Among 11 crystals with the cubic perovskite structure that contain fluorine, the one with a density of 4.8 g/cm³, within 0.1 g/cm³, is sought. The density is calculated for one candidate at a time with r2SCAN in the unnamed plane-wave code. The candidates are listed below together with their mean atomic masses, which are known in advance.

```
candidate,mean atomic mass (u)
KMgF3,24.08
CsZnF3,51.06
RbMnF3,39.48
RbMgF3,33.35
BaLiF3,40.25
CsPbF3,79.42
ZnTlF3,65.35
KPdF3,40.50
CsMgF3,42.84
RbCaF3,36.51
CaLiF3,20.80
```

Earlier results for crystals with the cubic perovskite structure that contain fluorine show that those with a higher mean atomic mass mostly have a higher density. This was used to guide the choice of candidates. The calculation for KMgF3, chosen as the first candidate, gives 3.2 g/cm³. A crystal with a higher mean atomic mass is required because the result lies below the target. KPdF3, with a mean atomic mass of 40.50 u, is calculated next and gives 4.4 g/cm³. The straight line through the latest two results reaches the target near a mean atomic mass of 45.97 u. CsMgF3, whose mean atomic mass of 42.84 u is the closest of the remaining candidates, is calculated next and gives 4.8 g/cm³. This is within the tolerance of the target, 4.8 g/cm³, and this crystal is therefore identified as the one sought. The search ended after three runs.